**Finding the biaxial strain in the (110) plane that gives YInF6 (P4/mmm) the wanted volume per atom**

Problem: at which biaxial strain in the (110) plane does the volume per atom of YInF6 (P4/mmm) reach 19.538 Å³, to within 0.030 Å³? We answer this with PBEsol calculations in SIESTA. Keep in mind that calculations are available only at -1.5, -0.75, 0, +0.75 and +1.5 %, so the answer has to be one of these settings.

The first run, at 0 %, gives 19.227 Å³. So far the result is too low. Recall that stretching a crystal usually gives it more volume. Following that, we try +1.5 % next and obtain 19.524 Å³. This is within the tolerance, so the search stops here.